Among 14 crystals that contain lithium, a crystal with a longitudinal speed of sound of 2.619 km/s, within 0.200 km/s, was sought by calculating the longitudinal speed of sound of one candidate after another with PBEsol in VASP 6.6.1.

Values of the volume per atom from earlier calculations are available for all candidates and are given in the table.

\begin{tabular}{lr}
\hline
candidate & volume per atom (Å³) \\
\hline
LiNO3 (R-3c) & 9.45 \\
Na3LiCl4 (Pm-3m) & 20.75 \\
Li4PbSe2I2 (P4/mmm) & 26.96 \\
Li2AlAg (F-43m) & 15.09 \\
LiI (wurtzite) & 31.80 \\
LiAlGeO4 (I-4) & 12.20 \\
LiNiO2 (P4/mmm) & 7.70 \\
Li5MoP2N (P4/mmm) & 12.30 \\
NaLiAg2Se2 (P4mm) & 19.78 \\
CsLiBr2 (P4/mmm) & 37.75 \\
LiZnN (P2\_1/c) & 11.05 \\
CsLiS (P6\_3/mmc) & 26.77 \\
BaLiCl3 (cubic perovskite) & 21.98 \\
Li2AgN (P4/mmm) & 15.62 \\
\hline
\end{tabular}

The choice was guided by earlier results for crystals that contain lithium, in which a larger volume per atom usually accompanied a lower longitudinal speed of sound. The search begins with LiNO3, which gives 5.819 km/s. Since the value exceeds the target, the next candidate is Li4PbSe2I2, whose volume per atom is larger at 26.96 Å³. Its result is 3.031 km/s. A straight line through the last two results puts the target at a volume per atom of about 29.55 Å³. Of the remaining candidates, LiI comes closest with 31.80 Å³, and it gives 2.518 km/s. Its result meets the target of 2.619 km/s within the tolerance, which identifies it as the crystal sought.